Finding the pressure that gives ZrO (P-62m) a desired lattice parameter a

Here the question is at which pressure the lattice parameter a of ZrO (P-62m) comes to 5.273 Å (within 0.008 Å). Calculations with r2SCAN in GPAW 26.7.0 provide the answer. Runs are available at 0, 5, 10, 15 and 20 GPa and at no other settings.

At 15 GPa, the starting point, the result is 5.158 Å. The value so far is too low. Since pressure usually shortens the lattice parameters, the next run moved to 10 GPa, which gave 5.194 Å. Following a straight line through the two most recent runs, we expect the target around −1.0 GPa. At 0 GPa, the nearest available setting, we obtain 5.277 Å. The result falls within the tolerance, so this setting is the one we keep.

All of the runs described above are summarised in the following table, in chronological order.

```
pressure (GPa)	a (Å)
15	5.158
10	5.194
0	5.277
```